Finding the thickness of a film with (110) faces at which GaAs (zinc blende) reached the surface energy we wanted

We wanted to find the thickness of a film with (110) faces at which GaAs (zinc blende) had a surface energy of 0.681 J/m², give or take 0.004 J/m². For that we ran PBEsol in GPAW. Only the settings 4, 8, 12.1 and 16.1 Å are admissible for the calculations.

The first run, at 12.1 Å, gave 0.688 J/m². The value so far was too high. One point could not tell us the direction, so a second run at 4 Å was needed, and it gave 0.562 J/m².

We had the target bracketed by 4 Å and 12.1 Å, so we picked 8 Å from the range between them and got 0.678 J/m². So we had hit the target within the tolerance and stopped.